**Tuning the density of Nb3W (P4/mmm) by biaxial strain in the (100) plane**

Nb3W (P4/mmm), density. Want 10.98 g/cm³, within 0.01 g/cm³. Will scan biaxial strain in the (100) plane. r2SCAN calculations in the unnamed plane-wave code. The available settings are -0.8, 0, +0.8 and +1.6 %. Nothing in between can be run.

First calculation at 0 % gives 11.06 g/cm³. Value too high at this point. Stretching a crystal usually lowers its density, so we try +1.6 % next. The run gives 10.98 g/cm³. The result is within the tolerance. The search is finished after two runs.